The question considered here is the biaxial strain in the (111) plane at which CdS (zinc blende) attains a density of 4.75 g/cm³, with a tolerance of 0.02 g/cm³. Calculations with TPSS, carried out in VASP 6.6.1, are used to answer it. Calculations are available only at -3, -1.5, 0, +1.5 and +3 %.

The first run, at 0 %, gives 4.58 g/cm³. Stretching a crystal usually lowers its density, as is known. As the value so far is too low, the search continues with −1.5 %, which produces 4.66 g/cm³. The last two results, joined by a straight line, point to about −3.2 %. The nearest available setting is used, at −3 %, and gives 4.75 g/cm³. With this result inside the tolerance, the search is complete after three runs.